This part of the work searches over share of In replaced by Ga for InS (single layer) until its lattice parameter a matches 3.744 Å to within 0.010 Å, using PBEsol calculations in GPAW. For now, the set of settings we can run is limited to 0, 33.3, 50, 83.3 and 100 %.

The first run, at 50 %, gives 3.703 Å.

Since the value is too low and one run can't show the direction, we checked 0 % as well, which gives 3.832 Å.

Drawing a straight line through the last two results puts the target near 34 %. We ran the closest available setting, 33.3 %, and got 3.747 Å.

With that inside the tolerance, we can stop. The search used three runs altogether.